Question: at which pressure does the lattice parameter a of MgCu2 (cubic Laves) reach 6.8271 Å, within 0.0200 Å? Calculations with PBEsol in Quantum ESPRESSO answer it. The calculations can be done at 0, 5, 10, 15 and 20 GPa and at no other setting.

The search begins at 10 GPa, with a result of 6.7496 Å. Because pressure usually shortens the lattice parameters and the current value is too low, the next setting to try is 5 GPa. This yields 6.8275 Å. The tolerance is met. The search stops here.